The question addressed is which of 13 films with (100) faces has an ionisation energy of 7.970 eV, within 0.090 eV. The ionisation energy is calculated one candidate at a time with WC in GPAW 26.7.0. Prior to these calculations, all structures were relaxed with r2SCAN.

Earlier calculations provide the band gap of every candidate, as shown below.

```
candidate       crystal structure    film  band gap (eV)
AlInAsP(100)               Pmn2_1   4.1 Å           1.84
GaAlN2(100)                Pca2_1  13.6 Å           2.25
Ga3In2Sb5(100)               Imm2   6.7 Å           0.24
Sr2TiSnO6(100)               I4/m  11.2 Å           2.67
RbO(100)                     Immm   4.2 Å           1.02
Cd2TeSe(100)               P4/nmm   8.3 Å           0.98
ZnCd2SeS2(100)              I-4m2   8.1 Å           1.47
GaTlSe2(100)               I4/mcm  11.9 Å           0.66
BaH2(100)                    Pnma   9.9 Å           2.64
Cd3TeSeS(100)                Imm2   8.7 Å           1.14
SiGeO4(100)                  Cmmm  12.1 Å           2.72
CdPb2S3(100)                 Immm   8.0 Å           1.30
TiWO5(100)                 Pmn2_1   3.8 Å           2.56
```

For films with (100) faces, it is known from earlier results that a larger band gap mostly goes with a higher ionisation energy. Candidates are chosen with this in mind.

A first calculation was made for ZnCd2SeS2(100), giving 5.738 eV.

To bring the result up, a candidate with a larger band gap is needed. The next calculation is for SiGeO4(100), with a band gap of 2.72 eV, and gives 8.010 eV.

Since this crystal meets the target, it is taken as the result of the search, which required two runs.